This entry identifies which of 11 crystals of space group I4mm that contain oxygen has a density of 4.798 g/cm³, within 0.100 g/cm³. It calculates the density for one candidate at a time with MACE-MPA-0 in MACE 0.3.16.

For every candidate, the mean atomic mass is already known and appears in the table.

| candidate | mean atomic mass (u) |
|---|---|
| HfSnPb2O6 | 81 |
| Ag6PbO5 | 78 |
| CaLaAlO4 | 39 |
| BaCaRuO4 | 49 |
| Li6PbO5 | 27 |
| SrMgVO4 | 32 |
| W3MoO12 | 52 |
| Ca3HfSnO7 | 44 |
| BaSrPtO4 | 69 |
| K2Na2IClO | 43 |
| RbKNb2O6 | 41 |

Among crystals of space group I4mm that contain oxygen, a higher mean atomic mass mostly goes with a higher density, according to earlier results. The search uses this to choose candidates.

The first result, for W3MoO12, is 6.009 g/cm³. The value is too high, so RbKNb2O6, with a lower mean atomic mass of 41 u, comes next and gives 4.753 g/cm³. The crystal therefore fits the target, which ends the search.